This section searches for the strain along [001] under uniaxial stress at which Fe9CoPdPt (Pm) has a transverse strain of −0.63 %, within 0.07 %. The runs use PET-OMat-S in UPET 0.3.1. No values are stored for settings other than -1.6, -0.8, +0.8 and +1.6 %.

At −0.8 %, the starting run gives 0.33 %.

It is known that a crystal that is stretched in one direction usually shrinks across it. With the current value too high, the next setting is +1.6 %, and it gives −0.65 %. Since this lies within the tolerance of the target, no further runs are needed.